Exercise: which of 9 crystals of four elements has a transverse speed of sound of 1.66 km/s, within 0.09 km/s? The transverse speed of sound is calculated with PBEsol in VASP, one candidate at a time. From earlier calculations, the candidates have the following values of volume per atom.

```
candidate            volume per atom (Å³)
YNi2B2C (I4/mmm)                    10.56
BaTaPO2 (P4/mmm)                    16.89
AlCd2AuTe4 (I-42m)                  31.78
Ba2NbAlO6 (Fm-3m)                   12.48
SrLiIn3P4 (P-43m)                   25.83
TiSiCN (P4/mmm)                      9.21
CsTlP2S6 (Imm2)                     26.83
ZnNiAs2Te2 (Pmn2_1)                 24.44
ZnCdSnO4 (Pmma)                     12.89
```

Guide: in earlier results for crystals of four elements, the transverse speed of sound is mostly lower where the volume per atom is larger.

The search begins with YNi2B2C, giving 3.54 km/s. The result is above the target, so we move to a larger volume per atom and take ZnNiAs2Te2, at 24.44 Å³. Result: 1.73 km/s. This crystal meets the tolerance and ends the search.